Band gap of Cu2ZnSnS4 (I-4) as a function of biaxial strain in the (001) plane

The aim is to find the biaxial strain in the (001) plane at which the band gap of Cu2ZnSnS4 (I-4) reaches 2.05 eV, within 0.01 eV. This is determined by calculations with HISS in the unnamed code. Calculations can be carried out only at the following settings: 0, +1.2, +2.4 and +3.6 %.

Starting at +2.4 %, the calculation gives 2.01 eV. This value is too low, and a single run does not show which way to go. A second run is therefore made at 0 %, giving 2.10 eV. The straight line through the two most recent points crosses the target at about +1.3 %. A run at +1.2 %, the nearest available setting, gives 2.05 eV. As this is within the tolerance of the target value, no further runs were made. The search required three runs.

The following table gives all runs in order of execution.

<table>
<tr><th>strain (%)</th><th>band gap (eV)</th></tr>
<tr><td>2.4</td><td>2.01</td></tr>
<tr><td>0</td><td>2.10</td></tr>
<tr><td>1.2</td><td>2.05</td></tr>
</table>